## Which of the crystals of three elements has the wanted Young's modulus?

Which of 10 crystals of three elements has a Young's modulus of 79.8 GPa, within 4.0 GPa? We calculate the Young's modulus with PET-MAD-S 1.6 in UPET, one candidate at a time.

For each candidate, the mean nearest-neighbour distance is available from earlier calculations:

<table>
<tr><th>candidate</th><th>structure</th><th>mean nearest-neighbour distance (Å)</th></tr>
<tr><td>Al4P3N</td><td>R3m</td><td>2.187</td></tr>
<tr><td>In4Se3S3</td><td>R32</td><td>2.632</td></tr>
<tr><td>In3P2N</td><td>P3m1</td><td>2.355</td></tr>
<tr><td>LiIn2Pd</td><td>Heusler</td><td>2.840</td></tr>
<tr><td>LiSn2As2</td><td>R-3m</td><td>2.715</td></tr>
<tr><td>Mg4AlIn3</td><td>R-3m</td><td>3.043</td></tr>
<tr><td>LiInS2</td><td>P3m1</td><td>2.408</td></tr>
<tr><td>Ti3AlSi</td><td>Pm-3m</td><td>2.484</td></tr>
<tr><td>V2PC</td><td>P4/mmm</td><td>2.250</td></tr>
<tr><td>TiSnC2</td><td>P-4m2</td><td>2.094</td></tr>
</table>

Among crystals of three elements, a larger mean nearest-neighbour distance has mostly gone with a lower Young's modulus in earlier results. This guides which candidate to try next.

Mg4AlIn3 is the first candidate. Its result is 58.1 GPa.

The value is too low. LiIn2Pd, whose mean nearest-neighbour distance is smaller at 2.840 Å, comes next and gives 79.2 GPa.

That is within the tolerance, so the search ends with this crystal.